**Search among crystals that contain indium for a given band gap**

Sought: which of 12 crystals that contain indium has a band gap of 1.014 eV, within 0.060 eV. The band gap is calculated with PBEsol in SIESTA, one candidate at a time. The geometries used here come from an earlier relaxation with PBE.

For guidance, the already known mean atomic mass of every candidate is tabulated below.

| candidate | structure | mean atomic mass (u) |
|---|---|---|
| In2Cu | R3m | 97.7 |
| GaInN2 | Pna2_1 | 53.1 |
| Lu2ScInN4 | R3m | 70.7 |
| AlGaIn2Sb3As | Pm | 95.8 |
| AlIn2As3 | Cm | 80.2 |
| AlInCu2Pt2 | P-6m2 | 109.8 |
| MnInNi2 | Heusler | 71.8 |
| In2MoO6 | P4_2/mnm | 46.8 |
| InCu3O2 | P2 | 56.2 |
| In2Ge2O7 | C2/m | 44.3 |
| ScInO3 | I4/mcm | 41.6 |
| AlGa3In4As2P6 | Pm | 64.4 |

Previous results for crystals that contain indium indicate that a higher mean atomic mass mostly comes with a smaller band gap. Candidates were chosen with this in mind.

The search starts with AlGaIn2Sb3As, for which a band gap of 0.000 eV is obtained.

To bring the result up, InCu3O2 is calculated next, with a lower mean atomic mass of 56.2 u. It gives 0.000 eV.

Since the last value falls short of the target, a candidate with a lower mean atomic mass is chosen. ScInO3 (41.6 u) gives 1.617 eV.

From a straight line through the two latest results, a mean atomic mass of about 47.0 u is expected to meet the target. In2MoO6, with 46.8 u, is nearest among the remaining ones. Result: 0.645 eV.

A straight line through the last two results puts the target at a mean atomic mass of about 44.8 u. Of those left, In2Ge2O7 comes nearest (44.3 u) and gives 1.562 eV.

No crystal was found after five runs. A mean atomic mass between 44.3 u and 46.8 u is indicated by the results and by the rule that guided the search. No untried candidate lies in this interval. The nearest value obtained was 0.645 eV, for In2MoO6.